**Finding the biaxial strain in the (010) plane that gave Si3GeSn4 (Pmm2) a set volume per atom**

The question was at which biaxial strain in the (010) plane the volume per atom of Si3GeSn4 (Pmm2) came to 29.6 Å³, within 0.1 Å³. This was answered by PBE calculations in CP2K. The runs were limited to -2.4, -1.2, 0, +1.2 and +2.4 %. No other settings were possible.

The first run, at 0 %, gave 28.6 Å³. Since the value was too low and stretching a crystal usually gives it more volume, the setting was moved to +1.2 %. That run gave 29.1 Å³. Fitting a straight line to the last two runs gave about +2.4 %. The closest setting on hand, +2.4 %, was run next and gave 29.6 Å³. That met the target within the tolerance. The search was closed after three runs.